Matching a target in-plane Young's modulus within sheets that contain chlorine

An in-plane Young's modulus of 53.54 N/m, within 5.00 N/m, is sought among 11 sheets that contain chlorine. The in-plane Young's modulus of each candidate is obtained separately from a PET-MAD-S 1.6 calculation in UPET 0.3.1. The following table gives, for each candidate, the mean nearest-neighbour distance obtained in earlier calculations.

```
candidate   mean nearest-neighbour distance (Å)
PbCl2                                      2.92
ZnCl2                                      2.46
NbS2Cl2                                    2.33
SnCl2                                      2.87
ZnHgCl4                                    2.51
ZnCdCl4                                    2.51
CdCl2                                      2.65
MgCl2                                      2.51
Hf4BrN4Cl3                                 2.29
Zr4BrN4Cl3                                 2.31
Ti4BrN4Cl3                                 2.16
```

Earlier results for sheets that contain chlorine show that those with a larger mean nearest-neighbour distance mostly have a lower in-plane Young's modulus, and this guides the choice of candidates. The crystal ZnCl2 comes first, and its in-plane Young's modulus turns out to be 37.22 N/m. Since the result lies below the target, the next candidate should have a smaller mean nearest-neighbour distance. The crystal NbS2Cl2, with 2.33 Å, gives 52.83 N/m. The result lies within the allowed deviation from the target, and this crystal ends the search.